## The lattice parameter a we want: a search through crystals of space group P321 that contain fluorine

You want to know which of 11 crystals of space group P321 that contain fluorine comes to a lattice parameter a of 8.753 Å, give or take 0.020 Å. I work through them one at a time with PBE+U in VASP 6.6.1. I start from the known mean atomic mass of the candidates, listed here.

| candidate | mean atomic mass (u) |
|---|---|
| LiMnInF6 | 32.3 |
| NaNiSnF6 | 34.9 |
| LiMnCoF6 | 26.1 |
| MgFeAgF6 | 33.6 |
| LiNi6Ag2F18 | 34.0 |
| LiMgCrF6 | 21.9 |
| LiMnGaF6 | 27.3 |
| LiMnAlF6 | 22.5 |
| NaMn2F6 | 27.4 |
| KFeCoF6 | 29.8 |
| MgFeCuF6 | 28.6 |

For crystals of space group P321 that contain fluorine, earlier results show the mean atomic mass and the lattice parameter a mostly rising together. I use this to pick the next candidate.

The first candidate is LiMgCrF6, with a lattice parameter a of 8.655 Å. The result falls short, so a crystal with a higher mean atomic mass comes next. For LiMnAlF6 (22.5 u) I get 8.607 Å. The value for LiMnAlF6 moves away from the target, which shows that the mean atomic mass is not the whole story. Since the result lies below the target, I pick LiMnGaF6, whose mean atomic mass is higher at 27.3 u. It gives 8.787 Å. A straight line through the last two results puts the target at a mean atomic mass of about 26.4 u. Of the crystals left, LiMnCoF6 comes nearest (26.1 u), and it gives 8.747 Å. That is within the tolerance, so this is the crystal the search was for.